GaIn2As2P (Cm): finding the biaxial strain in the (001) plane that gives the wanted in-plane stress

Goal: an in-plane stress of 2.0 GPa for GaIn2As2P (Cm), within 0.2 GPa, by adjusting the biaxial strain in the (001) plane. Calculations: PBEsol, the unnamed code. Runs are possible at -2, -1, +1 and +2 % and at no other settings.

Starting at -2 %, I get -2.3 GPa. The result so far is too low. Since more stretching needs more tensile stress, I moved to -1 %, which gives -1.1 GPa. The linear estimate from the last two points is about +1.6 %. I ran the closest available setting, +2 %, and got 2.0 GPa. This lies within the tolerance, which ends the search after three runs.